For Y2ScAlO6 (R-3), the strain along [0001] under uniaxial stress was sought at which the density equalled 5.229 g/cm³ to within 0.006 g/cm³. The density was calculated with LDA using CP2K. Only the settings -1.6, -0.8, 0, +0.8 and +1.6 % were accessible to the calculations.

At 0 %, the initial calculation yielded 5.289 g/cm³. The current value was too high, and because stretching a crystal usually lowers its density, the search turned to the side this implied. At +1.6 % the result was 5.226 g/cm³. As this was within the tolerance, the search stopped at that point.